**Finding the biaxial strain in the (0001) plane that gives Ir (hcp) a wanted in-plane stress**

We want to find the biaxial strain in the (0001) plane at which Ir (hcp) attains an in-plane stress of 6.77 GPa, to within 1.00 GPa. This is done with a series of calculations using PBEsol in CP2K 2026.2. In answering it, we can draw only on calculations at -2, -1, +1 and +2 %, the settings at which runs are possible.

We begin at -1 %, where the calculation yields -7.49 GPa. The result up to this point is too low. It is known that more stretching needs more tensile stress, so the setting has to be shifted accordingly, and with +1 % the calculation gives 6.70 GPa. With this result inside the tolerance, the search stops, having taken two runs in total.